The aim was to find which of 8 single layers had a minimum direct gap of 1.93 eV, within 0.06 eV. The minimum direct gap was calculated for one candidate at a time with SCAN in VASP 6.6.1.

The table below lists the mean nearest-neighbour distance of the candidates, taken from earlier calculations.

| candidate | mean nearest-neighbour distance (Å) |
|---|---|
| HfBrN | 2.364 |
| Sb2Te2Se | 2.956 |
| PtSe2 | 2.491 |
| GaN | 1.839 |
| GaTe | 2.544 |
| HfPtSe4 | 2.550 |
| PtSnSe4 | 2.536 |
| Sc2Te2Se | 2.792 |

Among single layers, a larger mean nearest-neighbour distance mostly went with a smaller minimum direct gap in earlier results, and the search made use of this. The first calculation, for Sc2Te2Se, gave a minimum direct gap of 1.44 eV. Being too low, this pointed to a crystal with a smaller mean nearest-neighbour distance. The choice was HfPtSe4, with 2.550 Å, and it gave 1.08 eV. HfPtSe4 did not follow the rule of thumb, and its result lay further from the target. The mean nearest-neighbour distance was thus not all that counted, and the search went on. Since the value was too low, HfBrN was calculated next, as its mean nearest-neighbour distance of 2.364 Å was smaller. The result was 2.69 eV. A straight line through the last two results put the target at a mean nearest-neighbour distance of about 2.452 Å. Of the crystals left, PtSe2 came nearest (2.491 Å), and it gave 1.91 eV. This was the crystal that had been looked for, and the search ended after four runs.